At which share of As replaced by P does the lattice parameter c of In2CdSnAs4 (I-42m) reach 12.01 Å, within 0.02 Å? This is answered with r2SCAN calculations in VASP. Runs are available only at 0, 25, 50, 75 and 100 %.

First run, at 0 %: 12.12 Å. Run one sat at the edge of the available settings and came out too high. With one side left to search, 25 % is next. Result: 12.01 Å. The target was 12.01 Å. This result is within tolerance, and the search stops here.